The task is to find the biaxial strain in the (0001) plane giving GeSnTeSe (R3m) an in-plane stress of 1.306 GPa, to within 0.300 GPa. Runs are done with PBEsol in Quantum ESPRESSO. The available settings are limited to -3, -1.5, +1.5 and +3 %.

Run 1 at −1.5 % gives −1.353 GPa. It is known that more stretching needs more tensile stress. With the value too low, the next setting is +3 %, and it gives 2.414 GPa.

The last two runs, joined by a straight line, point to about +1.7 %. The nearest setting available is +1.5 %, which gives 1.258 GPa. The result meets the target of 1.306 GPa within tolerance, and the search is complete.